## Thickness of a hydrogen-capped film with (110) faces and the band gap of SiC (zinc blende)

This section asks one question. What thickness of a hydrogen-capped film with (110) faces gives SiC (zinc blende) a band gap of 2.254 eV, within 0.010 eV? Runs with PBE+D3(BJ) in CP2K 2026.2 settle it. The available settings are 6.2, 7.7, 9.3 and 10.8 Å. No others can be used.

We start at 6.2 Å. The result is 2.695 eV.

The search started from an extreme setting. That run gave a value that was too high. All remaining settings therefore lie on one side. The next choice was 7.7 Å, which gave 2.254 eV.

This matches the target within the tolerance, so the search ends after two runs.